Screening crystals of space group Imm2 by maximum zone-centre phonon frequency without LO shift

The question is which of 10 crystals of space group Imm2 has a maximum zone-centre phonon frequency without LO shift of 609 cm⁻¹, within 20 cm⁻¹. The maximum zone-centre phonon frequency without LO shift is calculated with MACE-MPA-0+D3(BJ) in MACE 0.3.16, one candidate at a time.

Earlier calculations give the volume per atom of each candidate, as listed in the table below.

| candidate | volume per atom (Å³) |
|---|---|
| LaYAl2O6 | 10.6 |
| BaSrHf2O6 | 14.2 |
| WMo3S8 | 17.9 |
| Si2SnPbO8 | 10.6 |
| HfAl2PbO6 | 10.7 |
| In5Sb2As2P | 30.2 |
| Al3BiAs2 | 25.2 |
| Zr3Ge3N8 | 12.1 |
| ZnCdSn2O4 | 17.0 |
| CdHg4Te4S | 33.1 |

For crystals of space group Imm2, earlier calculations indicate that where the volume per atom is larger, the maximum zone-centre phonon frequency without LO shift is mostly lower. This trend steers the search. The search opens with Si2SnPbO8, for which the result is 814 cm⁻¹. To bring the result down, a crystal with a larger volume per atom is needed, and WMo3S8, with a volume per atom of 17.9 Å³, gives 485 cm⁻¹. A linear estimate through the previous two points places the target at a volume per atom near 15.1 Å³. Of the untried candidates, BaSrHf2O6 with 14.2 Å³ lies closest and comes out at 786 cm⁻¹. Following a straight line through the last two results, the target should lie at a volume per atom of about 16.4 Å³. The nearest candidate still available is ZnCdSn2O4, with 17.0 Å³, and it gives 530 cm⁻¹. After four runs, the closest result remains that of ZnCdSn2O4, at 530 cm⁻¹. The search rule and the values obtained so far indicate that the wanted crystal has a volume per atom between 14.2 Å³ and 17.0 Å³, and as no untried candidate lies in that range, the search ends without a match.